This example searches among 10 crystals that contain indium. The goal is a band gap of 0.944 eV, within 0.060 eV. Each run calculates one candidate with HSE06@PBE in GPAW. Structure relaxation was done earlier, with PBEsol. Each candidate comes with a known mean atomic mass, shown in the table.

```
candidate              mean atomic mass (u)
YAl2InN4 (P2/m)                       39.21
AlGaIn5BP8 (Pm)                       58.09
AlIn2AsP2 (I-4m2)                     65.58
InAgAsCl (I2_12_12_1)                 83.27
Al2GaInS6 (Cm)                        43.09
Al4GaIn3As2P6 (Pm)                    53.61
In2Ge2O7 (Fd-3m)                      44.26
AlGa5In2P8 (P3m1)                     53.31
In2BN3 (Cmc2_1)                       47.08
AlGa4InAs3P3 (P1)                     61.53
```

What do earlier results tell us? For crystals that contain indium, the band gap is mostly smaller when the mean atomic mass is higher. We pick candidates with this in mind. Start with Al4GaIn3As2P6. Its band gap is 1.628 eV. The result lies above the target. So we turn to AlIn2AsP2, which has a higher mean atomic mass of 65.58 u. Its value is 1.630 eV. For AlIn2AsP2 the value moved the wrong way. The rule of thumb fails here. The mean atomic mass alone does not decide the result. We continue. We are too high. A crystal with a higher mean atomic mass should help. InAgAsCl has 83.27 u and gives 0.946 eV. This matches the target of 0.944 eV, so this crystal is the answer.